For Au4PbBi (F-43m), a strain normal to the plane of 2.09 % is targeted, with a tolerance of 0.30 %. The biaxial strain in the (001) plane is varied, and each setting is calculated with PBE in GPAW. Only the settings -1.6, -0.8, +0.8 and +1.6 % are accessible in the calculations.

Starting at +1.6 %, the calculation returns -2.49 %. The value obtained so far was too low. It is known that a crystal that is stretched in a plane usually gets thinner across it. The next run therefore used +0.8 %, on the side this points to. It gave -1.31 %.

A linear estimate from the last two results points to about -1.51 %. The run at -1.6 %, the closest available setting, gives 2.68 %. The runs at -1.6 % and +0.8 % enclose the target. The intermediate setting -0.8 % gives 1.40 %. No available setting gives a result within the tolerance. The target of 2.09 % is bracketed by the neighbouring settings -1.6 % and -0.8 %. Of these, -1.6 % comes closest, with 2.68 %. A straight line through the two results meets the target at roughly -1.23 %.

All runs are collected in the following table. They appear in the order in which they were carried out.

```json
[
  {"strain (%)": 1.6, "normal strain (%)": -2.49},
  {"strain (%)": 0.8, "normal strain (%)": -1.31},
  {"strain (%)": -1.6, "normal strain (%)": 2.68},
  {"strain (%)": -0.8, "normal strain (%)": 1.40}
]
```